**SnS2 (CdI2 type): finding the number of layers that gives the wanted ionisation energy**

At which number of layers does the ionisation energy of SnS2 (CdI2 type) come to 6.66 eV, within 0.01 eV? We run PBE+D3(BJ) calculations in Quantum ESPRESSO to find out. We restrict the search to 1, 2, 3 and 5 layers, since the setup allows runs at these settings only.

We begin with a run at 5 layers, which gives 6.58 eV. At the outermost setting the first run gives a value that is too low. The remaining candidates all lie on one side, and the next run, with 3 layers, gives 6.66 eV. This falls within the tolerance, which completes the search in two runs.